**Finding the biaxial strain in its plane at which NbSn3S8 (single layer) reaches a given mean nearest-neighbour distance**

Using PBE in CP2K, we search for the biaxial strain in its plane at which the mean nearest-neighbour distance of NbSn3S8 (single layer) lies within 0.0007 Å of 2.5451 Å. Runs are available only at -1, -0.5, 0, +0.5 and +1 %, and no intermediate settings may be used.

Starting at +1 %, we find 2.5566 Å. At this stage the value is too high. It is known that stretching a crystal usually moves its atoms apart, and so the setting 0 % should bring the value closer to the target. The run gives 2.5491 Å. The straight line through the two latest runs meets the target at about −0.53 %. Taking the nearest available setting, −0.5 %, we find 2.5454 Å. The result is within the tolerance of the target, so we stop here, having made three runs.